Selecting a crystal from the films with (11-20) faces by its ionisation energy

Among 10 films with (11-20) faces, we searched for one with an ionisation energy of 5.5 eV, within 0.1 eV, calculating one candidate at a time with SIESTA at the PBE level. Prior to these calculations, all structures were relaxed with PBEsol. Table entries below give the band gap of each candidate as known from earlier calculations.

\begin{tabular}{lrrr}
\hline
candidate & crystal structure & film & band gap (eV) \\
\hline
Sc2Al5In3N10(11-20) & – & 8 Å, Sc at the surface & 1.807 \\
Al3In2As5(11-20) & R3m & 8.3 Å & 1.169 \\
ZnS(11-20) & P6\_3mc & 7.6 Å & 3.118 \\
GaInAs2(11-20) & P3m1 & 6.2 Å & 0.876 \\
MgZn2CdS4(11-20) & P3m1 & 5.9 Å & 2.949 \\
AlGaAsN(11-20) & P3m1 & 7.1 Å & 0.604 \\
ZnHgSe2(11-20) & P3m1 & 6.2 Å & 1.829 \\
MgZnHgTe3(11-20) & P3m1 & 6.7 Å & 1.814 \\
Ga2SbP(11-20) & P3m1 & 4.1 Å & 1.556 \\
Ca4Sb2Se(11-20) & P-6m2 & 12.4 Å & 1.084 \\
\hline
\end{tabular}

Since earlier results for films with (11-20) faces show that a larger band gap mostly goes with a higher ionisation energy, the candidates are chosen with this in mind. A first calculation for Sc2Al5In3N10(11-20) gives 4.0 eV. Since the result falls short of the target, we moved to a larger band gap and calculated ZnS(11-20) (3.118 eV), obtaining 6.2 eV. On a linear estimate, the target should be met at a band gap near 2.701 eV. MgZn2CdS4(11-20), with a band gap of 2.949 eV, is the nearest of the remaining crystals and gives 6.2 eV. As the result is too high, ZnHgSe2(11-20) was taken next because of its smaller band gap, 1.829 eV, and it gives 5.7 eV. Being too high, this led us to a candidate with a smaller band gap, namely MgZnHgTe3(11-20) (1.814 eV), for which the calculation gives 5.2 eV. The search therefore concludes without finding a suitable crystal. According to the guiding rule and the values obtained so far, the band gap of the wanted crystal should lie between 1.814 eV and 1.829 eV, but every untried candidate lies outside this window. The nearest value, 5.7 eV, was found for ZnHgSe2(11-20).